This protocol describes a search for the share of Sr replaced by Ba at which the band gap of SrS (rock salt) equals 2.23 eV within 0.02 eV. All runs use PBE in VASP. For this question, only the settings 0, 25, 75 and 100 % are open to us in the runs.

We begin with 0 %, which yields 2.50 eV.

The first run used a setting at one end of the available range, and its result came out too high. Only settings on one side are left to try, so the next run uses 75 %. It gives 2.22 eV. With this, the target of 2.23 eV is met within the tolerance, and the search stops.